The goal is an ionisation energy of 4.816 eV, within 0.070 eV, and the candidates are 10 films that contain oxygen. Calculations with PBE in CP2K are done for one candidate at a time.

Previous calculations provide the mean nearest-neighbour distance for all candidates, summarised here.

```
candidate	crystal structure	film	mean nearest-neighbour distance (Å)
LaAgO2(11-20)	R-3m	3.8 Å	2.09
Ta2O5(010)	Pmmn	13.0 Å	1.90
AlGaO3(0001)	–	9 Å, Ga at the surface	1.88
La2O3(0001)	P-3m1	18.1 Å	2.45
RhO2(001)	rutile	6.2 Å	1.91
ZrHfO4(010)	Cmmm	6.9 Å	2.00
ZrO2(001)	P4_2/mnm	8.2 Å	2.02
Al2O3(0001)	R-3c	13.0 Å	1.83
NaLaO2(001)	I4_1/amd	11.4 Å	2.40
Bi2SeO2(101)	I4/mmm	11.2 Å	2.40
```

In earlier results for films that contain oxygen, the mean nearest-neighbour distance and the ionisation energy mostly move in opposite directions, so that a larger mean nearest-neighbour distance tends to mean a lower ionisation energy. The candidates are picked with this in mind.

A first calculation for Al2O3(0001) gives an ionisation energy of 6.591 eV. Since the value is too high, the next choice is LaAgO2(11-20), with a larger mean nearest-neighbour distance of 2.09 Å. The result is 4.822 eV. That value is close enough to 4.816 eV, so this crystal is the one sought, found after two runs.